This search asks which strain along [0001] under uniaxial stress gives HfSiC2 (P3m1) a transverse strain of -0.3 %, within 0.1 %. The calculations are done with PBEsol in ABINIT. Runs can be done at -2, -1, +1 and +2 %, but not at any setting in between or beyond.

Our starting point is +2 %, which gives -0.7 %. Physics helps here: a crystal that is stretched in one direction usually shrinks across it. As the current value is too low, we move to +1 %. The result is -0.3 %. That is close enough to the target of -0.3 %, so the search ends after two runs.